We search 15 crystals that contain vanadium for a density of states near the Fermi level of 1.19 states/eV per atom, within 0.05 states/eV per atom. Each candidate needs its own calculation. These use PBE in VASP 6.6.1.

For each candidate, the mean nearest-neighbour distance is already known from previous calculations. The table collects them.

\begin{tabular}{lrr}
\hline
candidate & structure & mean nearest-neighbour distance (Å) \\
\hline
VCrN2 & Pmm2 & 2.040 \\
V6NiSi & Pm-3 & 2.406 \\
HfVSi & half-Heusler & 2.667 \\
V2AlCu & P3m1 & 2.641 \\
VMoSe4 & Cmmm & 2.476 \\
VFeCoSi & F-43m & 2.446 \\
NbVWSi6 & P2 & 2.518 \\
Li2VGaO4 & P2/m & 2.047 \\
VPtSi & half-Heusler & 2.519 \\
Hf2TiVN4 & P2/m & 2.181 \\
HfNb2VC4 & R3m & 2.206 \\
V3Sn & P6\_3/mmc & 2.608 \\
VN & NiAs type & 2.070 \\
V6CoCu & P-6m2 & 2.576 \\
VSi2BiS2 & P4mm & 2.577 \\
\hline
\end{tabular}

Among crystals that contain vanadium, a larger mean nearest-neighbour distance mostly goes with a higher density of states near the Fermi level. This is known from earlier results. It guides the choice of candidates.

We start with V2AlCu. The result is 1.05 states/eV per atom. The result is below the target. The next candidate should have a larger mean nearest-neighbour distance. We take HfVSi, whose mean nearest-neighbour distance is 2.667 Å. It gives 1.20 states/eV per atom. The result is close enough to the target. This crystal is the answer.